Which of 12 crystals that contain silicon has a density of 5.01 g/cm³, within 0.20 g/cm³? Runs with PBEsol in GPAW test one candidate at a time. For every candidate, the mean atomic mass is known in advance. It is listed below.

| candidate | structure | mean atomic mass (u) |
|---|---|---|
| SiGe3 | Imm2 | 61 |
| Zr3HfSi2Ge2 | Pm | 82 |
| Al4SiPb | R3m | 57 |
| Hf3Ni2Si3 | Cmcm | 92 |
| Si6Ge3Sn2C | P1 | 53 |
| SiGe3 | P6_3mc | 61 |
| Pt2Si | P6_3/mmc | 139 |
| Ni2PtIrSi4 | Pm | 77 |
| ZrSiO4 | P6_3mc | 31 |
| Si4GePb2C5 | Cm | 55 |
| NbSiC2 | P3m1 | 36 |
| SiGeSn | Ima2 | 73 |

The choice uses a trend seen before in crystals that contain silicon. Crystals of this kind with a higher mean atomic mass mostly have a higher density. Run 1 is for Si6Ge3Sn2C. It gives 4.27 g/cm³. This is too low. The next choice is Al4SiPb, whose mean atomic mass is higher, at 57 u. It gives 4.64 g/cm³. The result is too low. Next is a crystal with a higher mean atomic mass: SiGe3 (Imm2), with 61 u. It gives 4.61 g/cm³. SiGe3 (Imm2) moved the value away from the target, against the rule of thumb. The mean atomic mass alone does not decide the result. The search continues. To bring the value up, a crystal with a higher mean atomic mass is needed. SiGeSn, with a mean atomic mass of 73 u, gives 4.81 g/cm³. The result is within the tolerance. This crystal is the answer. The search took four runs.